### Selecting from crystals of space group R-3m that contain fluorine by volume per atom

The task is to find which of 10 crystals of space group R-3m that contain fluorine has a volume per atom of 14.901 Å³, within 0.300 Å³. The volume per atom is calculated for one candidate at a time with PBEsol in VASP 6.6.1.

For every candidate, the mean atomic mass is known beforehand and given below.

| candidate | mean atomic mass (u) |
|---|---|
| BaHgCl2F2 | 74 |
| Li4AsF | 20 |
| Na3Li2F5 | 18 |
| BaTiF6 | 37 |
| Cu2PF | 44 |
| BaSnF6 | 46 |
| CaPbF4 | 54 |
| VOF | 29 |
| CsNaF2 | 48 |
| Zr2HfWF12 | 48 |

In earlier results for crystals of space group R-3m that contain fluorine, the volume per atom has mostly been larger where the mean atomic mass is higher, so the mean atomic mass serves as a guide for picking candidates.

1. We start with Li4AsF, which gives 13.049 Å³.
2. The target lies above this result, so the search continues with BaTiF6, which has a higher mean atomic mass of 37 u. It yields 14.071 Å³.
3. Too low, so we choose a higher mean atomic mass. The next candidate is Cu2PF (44 u), which gives 12.175 Å³.
4. The result for Cu2PF moved away from the target, against the rule of thumb, so the mean atomic mass is not all that counts. The search goes on. Since the value is too low, we pick CaPbF4, whose mean atomic mass is higher at 54 u. The calculation gives 15.196 Å³.

This crystal therefore meets the target of 14.901 Å³, and the search is complete after four runs.